# Which pressure gives Zn4TeS3 (Cm) the lattice parameter c I want

This page records a search for the pressure that brings the lattice parameter c of Zn4TeS3 (Cm) to 6.8087 Å (tolerance 0.0100 Å), using PBE in VASP 6.6.1. Runs are possible at 0, 2, 4, 6 and 8 GPa and at no other settings.

I started at 0 GPa, which gives 6.8799 Å.

The result so far is too high. Since pressure usually shortens the lattice parameters, I moved to 2 GPa, which gives 6.8027 Å.

This meets the target of 6.8087 Å within the tolerance, and I stopped after two runs.